## Identifying, among crystals of space group R-3m, a crystal with the required density

The question is which of 11 crystals of space group R-3m has a density of 9.80 g/cm³, to within 0.30 g/cm³. The density is calculated for one candidate at a time with CP2K at the optB88-vdW level. The table below gives the mean atomic mass of each candidate, which is known in advance.

```
candidate,mean atomic mass (u)
Ag,107.9
ZrTi3N4,36.4
WMoC2,76.0
LuGaN2,68.2
HfSnO4,60.2
TaNbC2,74.5
ZrWN2,75.8
ZrNCl,46.9
RbLaO2,64.1
B6Sb,26.7
W3Mo4,133.6
```

Which candidate to try is decided with reference to crystals of space group R-3m, for which earlier work shows that a higher mean atomic mass is mostly accompanied by a higher density.

The first candidate is ZrWN2, whose density comes out at 11.39 g/cm³.

To lower the result, a candidate with a lower mean atomic mass is needed, and HfSnO4 (60.2 u) is calculated next, giving 8.95 g/cm³.

A linear estimate places the target at a mean atomic mass of about 65.6 u, and the remaining candidate nearest to it is RbLaO2, whose mean atomic mass is 64.1 u. Its result is 5.34 g/cm³.

Against expectation, RbLaO2 lies further from the target than before, which shows that the mean atomic mass alone does not decide the outcome. We proceed with the search. The next candidate, TaNbC2, has a higher mean atomic mass, namely 74.5 u, since the last result was too low. Its value is 11.03 g/cm³.

Being too high, the result points towards a lower mean atomic mass. The choice falls on LuGaN2 (68.2 u), which gives 9.69 g/cm³.

This crystal therefore meets the requirement, and the search is complete.